Finding the share of Nb replaced by Ta that gives Nb6AlIn (Pm-3) its wanted distance to the site's neighbours

The aim is to find the share of Nb replaced by Ta at which Nb6AlIn (Pm-3) attains a distance to the site's neighbours of 3.0566 Å, to within 0.0005 Å. Calculations with PET-OMat-S in UPET 0.3.1 provide the answer. Runs are available at 0, 4.17, 8.33 and 16.67 % and at no other settings.

At 8.33 %, the first calculation yields 3.0554 Å. The value lies below the target. One run alone does not reveal the direction, so we try 16.67 % next and obtain 3.0526 Å. A straight line through the last two runs reaches the target at about 4.8 %. The nearest available setting is 4.17 %, and it gives 3.0566 Å. This is within the tolerance of the target value, so the search ends.

The runs discussed above appear in order in the following table.

```
share replaced (%)	mean distance to neighbours (Å)
8.33	3.0554
16.67	3.0526
4.17	3.0566
```